The aim is to find the share of P replaced by As at which the formation energy of Al3Ga2InP6 (Cm) reaches -0.339 eV/atom, to within 0.005 eV/atom. This is answered with MACE-MPA-0+D3(BJ) calculations in MACE. The available runs are restricted to 0, 33.3, 66.7, 83.3 and 100 %.

Run one is made at 66.7 % and gives -0.378 eV/atom. The value is too low. With only one point there is no indication of direction, so a second run follows at 100 %, giving -0.339 eV/atom. This is within tolerance of the target, so the search ends here.